Search over pressure for a target lattice parameter b of Mo2SiGe3 (Pm)

Target: a lattice parameter b of 3.3835 Å (tolerance 0.0060 Å) for Mo2SiGe3 (Pm), to be reached by adjusting the pressure. Method r2SCAN, code VASP. The choice of setting is restricted to 0, 5, 10 and 15 GPa.

Starting at 0 GPa gives 3.4283 Å. Pressure usually shortens the lattice parameters. With the value too high, 5 GPa is the next setting, and it yields 3.3962 Å. Moving further the same way, to 10 GPa, gives 3.3676 Å. No setting meets the tolerance. 5 GPa and 10 GPa are neighbours and bracket the target of 3.3835 Å, but neither result is close enough. The closest is 5 GPa, with 3.3962 Å. Linear interpolation between the two reaches 3.3835 Å at about 7.2 GPa.